**Target density for Ag2I3 (R-3c): search over pressure**

The pressure is sought at which Ag2I3 (R-3c) has a density of 6.72 g/cm³, to within 0.04 g/cm³. The density is calculated with PET-MAD-S 1.6 using UPET 0.3.1. Runs can be performed at 0, 1.5, 3 and 4.5 GPa, and at no other setting.

At 0 GPa, the first run yields 6.13 g/cm³.

It is known that pressure raises the density. As the value was too low, the search moved to 1.5 GPa, and the result was 6.42 g/cm³.

Linear estimation from the last two runs places the target near 3.1 GPa. The closest available setting, 3 GPa, gives 6.70 g/cm³.

This meets the target within the tolerance. In total, three runs were needed.